For ZrN (rock salt), the strain along [001] under uniaxial stress giving a density of 7.128 g/cm³, with a tolerance of 0.005 g/cm³, was searched for. The calculations were carried out at the rev-vdW-DF2 level using CP2K 2026.2. The accessible settings are restricted to 0, +0.75, +1.5 and +2.25 %, and no runs are possible at any other value.

Initially, +0.75 % was used, and 7.162 g/cm³ was obtained. So far the result is too high. It is known that stretching a crystal usually lowers its density. Accordingly, +2.25 % is chosen as the next setting, and 7.090 g/cm³ is obtained. Drawing a straight line through the last two points yields about +1.46 % for the target. The next run was therefore performed at +1.5 %, giving 7.126 g/cm³. This lies within the tolerance, and the search is ended.